The aim was to find which of 9 crystals of four elements had a density of states near the Fermi level of 0.27 states/eV per atom, within 0.01 states/eV per atom. The density of states near the Fermi level was calculated for one candidate at a time with LDA+SOC in GPAW 26.7.0. The structures used here came from an earlier relaxation with PBE.

The candidates, with their mean atomic mass as already known:

| candidate | mean atomic mass (u) |
|---|---|
| Ni2PdPtSi4 (Pm) | 66 |
| HfMo2SiC2 (P3m1) | 70 |
| LuZnAlPd (F-43m) | 93 |
| Ba2Hf2Te3Se3 (P-6m2) | 125 |
| HfV2SiC2 (P3m1) | 55 |
| HfTa2SiC2 (P3m1) | 99 |
| TaReMo2P4 (Pmm2) | 85 |
| GaInSbAs (P3m1) | 95 |
| YZnAlPd (F-43m) | 72 |

For crystals of four elements, a higher mean atomic mass had mostly gone with a lower density of states near the Fermi level in earlier results, and this was used to decide which candidate to try.

First, HfMo2SiC2 was calculated: 0.78 states/eV per atom.

This was too high, so a crystal with a higher mean atomic mass came next: Ba2Hf2Te3Se3, whose mean atomic mass was 125 u. It gave 0.27 states/eV per atom.

This one fell within the tolerance and was taken as the result of the search for 0.27 states/eV per atom.